My goal was a volume per atom of 16.041 Å³ for AlBP2 (R3m), within 0.020 Å³, by adjusting the strain along [11-20] under uniaxial stress. I did the calculations in VASP 6.6.1 at the PBEsol level. I can't choose the setting freely. The runs can be done at -2, -1, 0, +1 and +2 % and at no other values.

My first run, at 0 %, gave 15.835 Å³. The last result was too low, and since stretching a crystal usually gives it more volume, +2 % was the sensible next setting. That run gave 16.033 Å³. That falls within the tolerance, so I did not need further runs. It took two runs in all.